The question was at which biaxial strain in the (001) plane the volume per atom of Fe3Co2 (I4/mmm) would be 11.593 Å³, with a tolerance of 0.010 Å³. It was answered by runs with PET-OMat-S in UPET. Calculations could be carried out only at 0, +0.75, +1.5 and +2.25 %.

Starting at +1.5 %, the calculation returned 11.666 Å³. The result up to this point was too high. Because stretching a crystal usually gives it more volume, the setting was changed to 0 %. This gave 11.513 Å³.

A linear estimate from the last two runs gave about +0.78 %, and the calculation was therefore made at +0.75 %, the nearest setting, yielding 11.589 Å³. This was within the tolerance, and the search ended.